Using PBEsol in GPAW 26.7.0, we searched for the thickness of a film with (0001) faces at which Al2O3 (R-3c) has an electron affinity of 1.841 eV, within 0.020 eV. Only 4.3, 6.5, 8.7 and 10.8 Å are available as settings for the runs.

We started at 6.5 Å. This gives 2.042 eV. The value exceeds the target. A second run at 8.7 Å gives 1.847 eV. The target was 1.841 eV, and this result is within the tolerance. The search ended after two runs.